Matching a net spin moment per atom within films with (100) faces

We search 13 films with (100) faces for a net spin moment per atom of 0.6 μB within 0.1 μB, running r2SCAN in VASP for one candidate after another. Structures come from an earlier relaxation with PBEsol.

Previous calculations provide the density of states near the Fermi level of every candidate, as listed below.

```
candidate        crystal structure                    film  DOS within 0.2 eV of the Fermi level (states/eV per atom)
Sc2InFeNi(100)                   –  7 Å, Fe at the surface                                                       0.75
Fe3NiP2(100)                Pmn2_1                   7.0 Å                                                       0.57
CaCo2P2(100)                I4/mmm                   5.7 Å                                                       0.46
MgMnGe(100)                 P4/nmm                   7.7 Å                                                       0.61
AlFe2B2(100)                  Cmmm                   8.7 Å                                                       0.49
Co3Pd(100)                    Imm2                   7.7 Å                                                       0.73
FeNi2Pd2Pt(100)                 C2                   4.3 Å                                                       0.80
CoRuSi2(100)                  P2_1                   9.1 Å                                                       0.41
NiCu2(100)                    Immm                   3.7 Å                                                       0.51
HfMnAl2Ge2(100)                  –  8 Å, Hf at the surface                                                       0.34
CoCu2(100)                  I4/mmm                   6.1 Å                                                       0.57
Co2Ru(100)                    C2/m                   9.0 Å                                                       1.17
FeCo(100)                     Cmmm                   8.3 Å                                                       0.61
```

For films with (100) faces, earlier results link a higher density of states near the Fermi level to a larger net spin moment per atom in most cases. This trend guides which candidate is tried next.

The first candidate is FeCo(100), with a net spin moment per atom of 2.4 μB.

Above the target, so the search turns to a lower density of states near the Fermi level. HfMnAl2Ge2(100), at 0.34 states/eV per atom, yields 0.4 μB.

Joining the last two results by a straight line gives a density of states near the Fermi level of about 0.37 states/eV per atom. CoRuSi2(100), with 0.41 states/eV per atom, is nearest among those left and yields 0.1 μB.

Contrary to the rule of thumb, CoRuSi2(100) moved the result away from the target. The density of states near the Fermi level alone does not decide. Since the value is too low, we choose Fe3NiP2(100), whose density of states near the Fermi level is higher at 0.57 states/eV per atom. The result is 1.1 μB.

A straight line through the last two results puts the target at a density of states near the Fermi level of about 0.49 states/eV per atom. Of the remaining candidates, AlFe2B2(100) comes nearest (0.49 states/eV per atom) and gives 0.6 μB.

With this result, the sought crystal is found and the search is complete.